For ReW (Cmmm) I looked for the biaxial strain in the (100) plane that gives an in-plane stress of 8.32 GPa, accepting a deviation of up to 0.90 GPa. The calculations were done with PBE in ABINIT 10.8.3. Runs are available only at -2, -1, +1 and +2 %.

A first calculation at +1 % yields 4.24 GPa. It is known that more stretching needs more tensile stress. The value I have is too low, so I stepped to +2 % on the appropriate side and obtained 8.21 GPa. The result is within tolerance of the target, so no further runs are needed. Total: two runs.